We calculate the minimum direct gap of 9 sheets that contain iodine one by one with rev-vdW-DF2 in Quantum ESPRESSO until one lands within 0.1 eV of 2.1 eV.

We already know the mean nearest-neighbour distance of each candidate from earlier calculations, listed here.

```
candidate	form	mean nearest-neighbour distance (Å)
PbIBr	single layer	3.1241
TlAuI4	2 layers	2.8117
Ge2IN	2 layers	2.1894
GeI2	4 layers	3.0175
TlI	4 layers	3.3306
SrPbPI	single layer	2.9931
TiAsI	single layer	2.6303
SbI3	single layer	3.0488
CdI2	3 layers	3.0116
```

For sheets that contain iodine, earlier results link a larger mean nearest-neighbour distance to a larger minimum direct gap in most cases, and the search follows this trend. Starting with SrPbPI, we obtain 1.1 eV. To raise the value, we pick a crystal with a larger mean nearest-neighbour distance, TlI at 3.3306 Å. It gives 2.1 eV. That result matches the target within the tolerance, and this crystal is the one the search looks for.